The question addressed here is at which biaxial strain in the (100) plane the density of AlGa4InP6 (Cm) reaches 3.976 g/cm³, within 0.004 g/cm³, and it is answered by PBEsol calculations in VASP 6.6.1. Calculations are available only at 0, +0.5, +1 and +1.5 %, so the answer can be given only in terms of these settings.

The first run, at 0 %, gives 4.003 g/cm³. The value obtained so far is too high, and since stretching a crystal usually lowers its density, the next run was placed at +1 %, which gave 3.949 g/cm³. From a straight line through the last two results, the target should be reached at about +0.50 %, and the run at the nearest available setting, +0.5 %, yields 3.976 g/cm³. No further calculation is required, as this result already lies within the tolerance.